Using SIESTA with PBEsol, we calculate the maximum zone-centre phonon frequency without LO shift of 10 crystals of space group I4mm one at a time, until one reaches 677 cm⁻¹ within 20 cm⁻¹. Each candidate's mean atomic mass is known beforehand and given below.

```
candidate  mean atomic mass (u)
LaAl3Cu                   56.68
In2PdSn2                 114.70
LaAl3Pt                   82.99
Nb3RuCN2                  59.97
BaPtSi3                   83.33
WSiGe                     94.85
SrLaAlO4                  45.36
LaAlPbO4                  62.44
In2AuSn2                 132.81
YScInN3                   48.45
```

The choice is guided by earlier results for crystals of space group I4mm: where the mean atomic mass is higher, the maximum zone-centre phonon frequency without LO shift is mostly lower. The first candidate is In2AuSn2, with a maximum zone-centre phonon frequency without LO shift of 123 cm⁻¹. Below target, so we choose a lower mean atomic mass. LaAl3Cu (56.68 u) gives 346 cm⁻¹. Since the result falls short, the next pick has a lower mean atomic mass: SrLaAlO4 at 45.36 u, yielding 690 cm⁻¹. That matches the target of 677 cm⁻¹, and the search among crystals stops here.